Task: among 8 films that contain antimony, find one with an ionisation energy of 5.4 eV, within 0.1 eV. Each candidate is calculated in turn with PBEsol in GPAW. Relaxation of the structures was done earlier, with PBE. Earlier calculations give the band gap of each candidate. The table lists them.

| candidate | crystal structure | film | band gap (eV) |
|---|---|---|---|
| GaAlSb2(11-20) | P3m1 | 8.8 Å | 0.95 |
| SrCaCu2Sb2(11-20) | P-3m1 | 6.8 Å | 0.31 |
| Ga5Sb3As2(110) | – | 11 Å, As at the surface | 0.34 |
| GeSnSb2Te5(010) | Cm | 12.4 Å | 0.58 |
| Ga2SbP(100) | Pmn2_1 | 4.1 Å | 1.61 |
| CdSnSb2(11-20) | R3m | 4.7 Å | 0.74 |
| Al6Sb2AsP3(100) | C2 | 18.4 Å | 0.70 |
| AlGa2SbP2(11-20) | P3m1 | 6.1 Å | 0.28 |

Earlier results for films that contain antimony help here. In these, the ionisation energy is mostly higher when the band gap is larger.

1. First candidate: Ga5Sb3As2(110). Result: 4.7 eV.
2. This is too low, so we need a larger band gap. GaAlSb2(11-20) has 0.95 eV. Its result is 5.0 eV.
3. Too low. Next is Ga2SbP(100), whose band gap is larger (1.61 eV). The result is 5.4 eV.

This is the crystal we were looking for.